The question is which biaxial strain in its plane brings the band gap of GeSe (single layer) to 1.305 eV, within 0.020 eV. Calculations with PBEsol in Quantum ESPRESSO 7.5 answer it. The geometries are PBE-relaxed. The available settings are 0, +1.5, +3 and +6 %. No others can be run.

The first run, at 0 %, gives 1.118 eV. The first setting lay at the edge of the range. The resulting value was too low. The search could only continue in one direction. It continued with +3 %. The value there is 1.310 eV. This is within the tolerance. The search ends.